Which of the crystals that contain aluminium has the wanted bulk modulus?

We look for a bulk modulus of 81.4 GPa, to within 5.0 GPa, among 12 crystals that contain aluminium, calculating the candidates one by one with SevenNet-0+D3(BJ) in SevenNet 0.13.0. From earlier calculations, the volume per atom of each candidate is already known, and the table below lists these values.

```
candidate,volume per atom (Å³)
Al2GaIn4P7 (R3m),23.10
NbAlPb2O6 (Pmm2),12.56
Al2InP3 (Imm2),21.81
AlGaInP3 (Cm),21.80
Al4GaSb2P3 (R3m),23.21
Al4SbAs3 (Cm),24.09
Lu2AlGaO6 (R3),11.28
Ba2TaAlO6 (P4/mmm),12.96
Al2GaInS6 (R3),18.28
ScAl2InO6 (P2_1/c),10.96
AlGa4InAs6 (Cm),23.72
ZrAl2PbO6 (P4/mmm),10.32
```

Previous results for crystals that contain aluminium point to a simple trend, in which those with a larger volume per atom mostly have a lower bulk modulus. The choice of candidates follows this trend.

1. Al4SbAs3 goes first, with a bulk modulus of 67.4 GPa.
2. That is too low, so next comes a crystal with a smaller volume per atom: Al2GaIn4P7, whose volume per atom is 23.10 Å³. It gives 71.8 GPa.
3. Going by a linear estimate through the last two results, the target lies at a volume per atom near 20.94 Å³. Among the remaining crystals, AlGaInP3 is closest with 21.80 Å³, and it gives 80.9 GPa.

With this result inside the tolerance, the search has found its crystal after three runs.